The aim is to find the strain along [0001] under uniaxial stress that brings the mean nearest-neighbour distance of ZnNi4 (R-3m) to 2.483 Å, within 0.001 Å. This is done by a sequence of calculations with MACE-MPA-0 in MACE. The settings open to calculation are restricted to -2.4, -1.6, -0.8 and 0 %.

The search is begun at −2.4 %, where 2.464 Å is obtained. Because the current result is too low and stretching a crystal usually moves its atoms apart, the search proceeds to −1.6 %. The value found there is 2.475 Å.

From a straight line through the two most recent results, the target is expected at about −1.02 %. At −0.8 %, the closest setting available, 2.483 Å is obtained. The tolerance is thereby met, and no further runs are needed.